**Computational screening of crystals that contain magnesium by Debye temperature**

One at a time, 10 crystals that contain magnesium are calculated with SevenNet-l3i5 in SevenNet 0.13.0 until one gives a Debye temperature of 278.75 K within 10.00 K. Known values of mean atomic mass for all candidates are given in the following table.

| candidate | structure | mean atomic mass (u) |
|---|---|---|
| Mg2TiSn3O10 | Cm | 38.3 |
| MgGe2O5 | Cmcm | 31.2 |
| Ba3Mg2ZnB3O9F3 | R3 | 36.2 |
| Ca2MgCd2HgO6 | Cm | 52.2 |
| Mg6CdHgF16 | C2/m | 31.8 |
| MgZnSi2GeO8 | Cm | 26.7 |
| Mg3ZnO4 | P4/mmm | 25.3 |
| Mg4Zn3O7 | R-3m | 29.0 |
| Mg2GaAgS4 | Pmn2_1 | 44.3 |
| MgSnAs2 | P3m1 | 73.2 |

For crystals that contain magnesium, earlier results show that a higher mean atomic mass mostly goes with a lower Debye temperature. This trend guides the choice of the next candidate.

1. First in line is MgSnAs2, with a Debye temperature of 200.75 K.
2. A lower mean atomic mass is needed, and Ca2MgCd2HgO6 (52.2 u) is calculated next, returning 277.75 K.

At 277.75 K, the value for Ca2MgCd2HgO6 satisfies the target.